Among 10 crystals of space group P2, a crystal with a formation energy of -1.93 eV/atom, within 0.10 eV/atom, was sought. Candidates were calculated one after another using PBE in CP2K 2026.2.

For each candidate, volume per atom was available from earlier calculations and is shown here.

| candidate | volume per atom (Å³) |
|---|---|
| HfSiGeTe6 | 49.370 |
| ZrHfTiGeO8 | 12.868 |
| LaYTa2O8 | 13.267 |
| HfSn3O8 | 12.531 |
| Ti2Al5Ni | 15.479 |
| HfSiGeS6 | 32.398 |
| HfSiGeSe6 | 38.159 |
| Zr3HfO8 | 12.608 |
| ZrTiMoSi6 | 14.780 |
| ZrTaSi2Ge2 | 16.497 |

For crystals of space group P2, earlier results indicated that formation energy mostly rose with volume per atom, with a larger volume per atom giving a higher formation energy. Candidates were chosen accordingly.

The first calculation, for Ti2Al5Ni, gave -0.24 eV/atom.

Since the last result exceeded the target, HfSn3O8 was tried next, as its volume per atom of 12.531 Å³ was smaller. It gave -1.96 eV/atom.

This crystal was within the tolerance of the target, and the search ended after two runs.